Which biaxial strain in the (0001) plane gives GaBN2 (P3m1) a volume per atom of 8.49 Å³, within 0.02 Å³? We address this with MACE-MPA-0 calculations in MACE. Calculations are available only at -0.8, 0, +0.8 and +1.6 %.

We start at 0 %. This gives 8.61 Å³. The current result is too high. It is known that stretching a crystal usually gives it more volume. This points to -0.8 %, which yields 8.50 Å³. The target, 8.49 Å³, is thus met within the tolerance. In total the search took two runs.